This section looks for one among 11 crystals that contain tantalum with an effective hole mass of 1.169 mₑ, within 0.070 mₑ. Candidates are calculated one at a time with rSCAN in VASP 6.6.1.

For each candidate, the band gap is already known from earlier calculations. The following table gives these values.

| candidate | structure | band gap (eV) |
|---|---|---|
| TaAlSn2O6 | P4/mmm | 1.5 |
| MgTaVO6 | Cm | 2.7 |
| NaTaN2 | R-3m | 1.6 |
| RbTaN2 | R-3m | 1.3 |
| LuScTa2O8 | P2 | 4.6 |
| TaMnAlCo | F-43m | 0.4 |
| Ca2TaAlO6 | P4/mmm | 2.0 |
| Ta4Fe4Bi3Sb | P-43m | 1.1 |
| TaPb2BiO6 | Amm2 | 1.9 |
| Ta2Fe2BiSb | P-4m2 | 1.1 |
| ScTaO4 | Cmmm | 3.0 |

Earlier work on crystals that contain tantalum gives a rule. A larger band gap mostly means a larger effective hole mass. The search follows this rule.

The search starts with LuScTa2O8. It gives 2.193 mₑ. This is too high. So the next candidate should have a smaller band gap. It is ScTaO4, with a band gap of 3.0 eV. It gives 2.077 mₑ. The value is too high. So the search moves to a smaller band gap. The next candidate is NaTaN2 (1.6 eV), which gives 0.363 mₑ. A linear estimate from the last two results places the target near a band gap of 2.3 eV. The closest remaining candidate is Ca2TaAlO6 (2.0 eV). It gives 1.216 mₑ. This crystal fits. Four runs were made in all.